Which of the 11 crystals of space group Amm2 reaches a density of 1.8 g/cm³, within 0.2 g/cm³? To answer this, SevenNet-0 calculations in SevenNet are run for one candidate at a time.

The following table gives the mean atomic mass of each candidate, which is already known.

```
candidate	mean atomic mass (u)
Co2Pd4Si3	70
Ti3CoPd2Ge3	70
KB2C6	15
BaSrTi2O6	42
MnFe2Co2Ni7	58
KYCu2O4	40
NbInSn2O6	54
Ti2TaPd3Si3	76
Ba2NbBiO6	67
Hf3Co2RuB3	87
Mg3ZnS3O	31
```

Among crystals of space group Amm2, a higher mean atomic mass has mostly gone with a higher density in earlier results. The choice of candidates follows this trend. For Ba2NbBiO6, the first candidate, the density comes out as 6.4 g/cm³. With the result too high, Mg3ZnS3O is chosen for its lower mean atomic mass of 31 u. It yields 3.0 g/cm³. The last two results, joined by a straight line, point to a mean atomic mass near 18 u. Next is KB2C6, whose mean atomic mass of 15 u is closest, and it gives 1.7 g/cm³. With this result, the crystal sought has been found.